Setting the Young's modulus of Al2GaP3 (Imm2) by share of P replaced by As

This section determines the share of P replaced by As at which Al2GaP3 (Imm2) has a Young's modulus of 101.5 GPa, within 0.9 GPa, using MACE-MPA-0+D3(BJ) in MACE. Calculations can only be run at 0, 33.3, 66.7 and 100 %.

With the first setting, 100 %, the value is 93.8 GPa. A value that is too low, from a first run at an extreme setting, leaves settings on one side only. Next in line was 66.7 %, which gave 101.5 GPa. With this, the search is complete after two runs.